Using r2SCAN in the unnamed code, I search for the pressure that gives W4Si3Ge5 (Imm2) a minimum optical phonon frequency of 134.76 cm⁻¹, with a tolerance of 0.60 cm⁻¹. The workflow only runs at a fixed set of settings, so I can choose among 0, 5, 10 and 15 GPa and no other values.

At 0 GPa, the first calculation yields 130.30 cm⁻¹. Run one was made at the extreme setting and fell short of the target. With the remaining settings all on one side, 10 GPa came next. Its result was 136.21 cm⁻¹. The target lies between the results at 0 GPa and 10 GPa, so I run at 5 GPa, which lies between them. It gives 133.45 cm⁻¹. This search found no setting within the tolerance. The target, 134.76 cm⁻¹, lies between the results of the neighbours 5 GPa and 10 GPa. I keep 5 GPa as the closest, with 133.45 cm⁻¹, and a linear estimate between the two gives about 7.4 GPa.